Among 8 crystals with the Heusler structure, we look for one with a minimum direct gap of 1.8 eV, within 0.2 eV. The minimum direct gap is calculated for one candidate at a time with G0W0@PBE in ABINIT. The crystal structures used here had been relaxed beforehand with a different method, PBEsol. To guide the choice, the table below gives the mean atomic mass of each candidate, which is known in advance.

| candidate | mean atomic mass (u) |
|---|---|
| Cs2IBr | 118 |
| NaLi2P | 17 |
| KNa2Sb | 52 |
| CsK2Sb | 83 |
| KNa2As | 40 |
| CsNa2As | 63 |
| CsNa2P | 52 |
| Cs2BrCl | 95 |

For crystals with the Heusler structure, earlier results suggest a useful rule: where the mean atomic mass is higher, the minimum direct gap is mostly larger too. This helps decide which candidate to try. The first candidate is CsNa2As, whose minimum direct gap comes out at 1.2 eV. The result is below the target. Turning to a crystal with a higher mean atomic mass, we pick CsK2Sb (83 u) and get 1.9 eV. The target of 1.8 eV has now been reached closely enough, and this crystal ends the search after two runs.